**Finding the biaxial strain in the (0001) plane that gives GaSe (R3m) the wanted in-plane stress**

Goal: find the biaxial strain in the (0001) plane at which the in-plane stress of GaSe (R3m) is -2.0 GPa, give or take 0.2 GPa. The calculations are done with PBE+D3(BJ) in GPAW 26.7.0. Runs can only be done at the following settings: -1.6, -0.8, +0.8 and +1.6 %.

The first result, at +0.8 %, is 0.9 GPa. The value so far is too high. Since more stretching needs more tensile stress, the next setting to try is -1.6 %, and it gives -1.9 GPa. This is close enough to the target of -2.0 GPa, which ends the search after two runs.